The question was at which thickness of a film with (100) faces the density of states near the Fermi level of TaWSi2Ge2 (C2/m) reached 0.84 states/eV per atom, within 0.02 states/eV per atom. I answered it with calculations using PBE in SIESTA. The calculations could only be run at 4.1, 8.2, 12.3 and 16.4 Å.

I started at 8.2 Å, which gave 0.68 states/eV per atom. Too low, and one point was not enough to know the direction. A second run at 12.3 Å gave 0.55 states/eV per atom. Wrong direction. The next run, at 4.1 Å on the other side, gave 0.85 states/eV per atom. With that run inside the tolerance, the search was complete after three runs.